# Screening crystals that contain vanadium by density

Task: find, among 12 crystals that contain vanadium, a crystal whose density is 4.964 g/cm³ (tolerance 0.100 g/cm³). Method: r2SCAN+D3(BJ)-ATM, program: unnamed code, one candidate per run.

The mean atomic mass is already known for each candidate and is listed below.

```
candidate,structure,mean atomic mass (u)
HfTiV2O8,Imm2,38.02
YV2GaO8,I-4,32.38
V2O5,Pmmn,25.98
V2Pd3S8,P-3m1,52.12
Mg2VGaP4,I-4,36.65
ZrTi2VSi4,Pmmm,43.78
NbVO5,Cm,31.98
V2SeS,P-6m2,53.23
VPO4,Cmcm,24.32
BiVO4,I4_1/a,53.99
TiV2RuO8,Imm2,31.57
YScV2O8,I-4,30.31
```

Earlier results for crystals that contain vanadium show that those with a higher mean atomic mass mostly have a higher density. This guides the choice of the next candidate.

VPO4 is calculated first and gives 3.790 g/cm³. Too low. Next is a crystal with a higher mean atomic mass, namely YV2GaO8 (32.38 u), which gives 5.024 g/cm³. This is the crystal that was looked for. The search took two runs.